At which biaxial strain in the (0001) plane does WMoSe2S2 (P-6m2) reach a density of 7.152 g/cm³, within 0.040 g/cm³? Runs with PBE+D3(BJ) in VASP 6.6.1 answer this. Runs are possible only at -3, -1.5, 0, +1.5 and +3 %.

Starting at −1.5 %: 7.694 g/cm³. As stretching a crystal usually lowers its density, a value that is too high calls for a step toward +1.5 %. That run gives 7.323 g/cm³. A straight line through the last two runs reaches the target near +2.9 %. Nearest available setting +3 % gives 7.148 g/cm³. This is within tolerance of the target, so the search ends.